Calculations with PBEsol in GPAW serve to locate the biaxial strain in the (0001) plane at which Ge3N4 (P6_3/m) reaches a minimum direct gap of 1.81 eV, within 0.03 eV. The available settings were limited to -1.5, -0.75, 0, +0.75 and +1.5 %.

With the setting at 0 %, the first result is 1.98 eV.
A second run at +1.5 % is needed, because the value is too high and one point alone does not show the direction. It gives 1.64 eV.
According to a straight line through the two latest runs, the target should be met near +0.75 %. The nearest setting, +0.75 %, gives 1.82 eV.
With this value inside the tolerance, the search stops after three runs.